# Which of the crystals of space group Pmmm that contain palladium has the wanted Young's modulus

Among 13 crystals of space group Pmmm that contain palladium, we looked for one with a Young's modulus of 210.6 GPa, within 4.0 GPa. The Young's modulus was calculated with MACE-MPA-0 in MACE, candidate by candidate. Each candidate had a volume per atom from previous calculations. These values are listed below.

| candidate | volume per atom (Å³) |
|---|---|
| MnCo4Pd2Pt | 13.16 |
| Ni3Pd2Pt3 | 13.93 |
| Co2Ni4PdPt | 12.25 |
| AlFePdRh | 13.98 |
| MnPdPtRu | 14.68 |
| NiCuPd4Sn2 | 15.69 |
| Fe2Co3Pd3 | 13.18 |
| MnFePdPt | 14.40 |
| FePd3 | 14.79 |
| MnFeNiPd | 13.16 |
| MnCoPd2 | 14.27 |
| NiCuPdSn | 14.55 |
| Ta2AuPd | 16.88 |

The choice followed earlier results for crystals of space group Pmmm that contain palladium. In these, the Young's modulus was mostly lower where the volume per atom was larger. Ta2AuPd was calculated first. The Young's modulus was 185.4 GPa. The result was below the target. We chose NiCuPd4Sn2, whose volume per atom was smaller at 15.69 Å³. It gave 136.0 GPa. The result for NiCuPd4Sn2 moved away from the target. This went against the rule of thumb. So volume per atom was not all that counted. The search went on. We are too low. A crystal with a smaller volume per atom should help. Fe2Co3Pd3 has 13.18 Å³ and gives 211.9 GPa. That was within the tolerance, so this crystal was the one sought. No more crystals were tried.